The aim was to find the pressure at which the lattice parameter c of AlBAs2 (P-4m2) reached 5.35 Å within 0.01 Å. This was determined from PBEsol calculations in VASP. The grid of settings comprised 0, 2, 4 and 6 GPa only.

A first calculation was made at 4 GPa and gave 5.37 Å. The run so far had given a value that was too high. The next setting, 6 GPa, was taken on the side indicated because pressure usually shortens the lattice parameters. It yielded 5.35 Å. This lay close enough to the target of 5.35 Å, and the search stopped after two runs.